How to find the strain along [0001] under uniaxial stress that gives VCo2MoP4 (P-6m2) a wanted mean nearest-neighbour distance

Our question is simple to state: what strain along [0001] under uniaxial stress brings the mean nearest-neighbour distance of VCo2MoP4 (P-6m2) to 2.261 Å, to within 0.001 Å? Calculations with LDA in GPAW will tell us. Runs are available at -1.5, 0, +1.5 and +3 % and at no other settings.

The first run, at 0 %, gives 2.264 Å.
It helps to recall that stretching a crystal usually moves its atoms apart. With the value too high, this points us toward -1.5 %, which gives 2.261 Å.
That is within the tolerance, and no further runs are needed.